Calculations with PBE+D4 in CP2K are used to find the thickness of a film with (110) faces that gives GaP (zinc blende) a band gap of 1.143 eV, with a tolerance of 0.010 eV. The geometries were taken from earlier relaxations with PBEsol. Runs are available at 3.8, 7.7, 11.5 and 15.4 Å and at no intermediate or further settings.

The first calculation is done at 15.4 Å and gives 1.104 eV. The first run used a setting at one end of the available range, and the result was too low. Only settings on one side are therefore left, and 7.7 Å was run next. It gave 1.224 eV. Since the target is between the values at 7.7 Å and 15.4 Å, 11.5 Å is chosen next. The result is 1.136 eV. The result is within the tolerance, which ends the search. In total, three runs were needed.

The table below records each of the runs described above in the sequence in which they were carried out.

| thickness (Å) | band gap (eV) |
|---|---|
| 15.4 | 1.104 |
| 7.7 | 1.224 |
| 11.5 | 1.136 |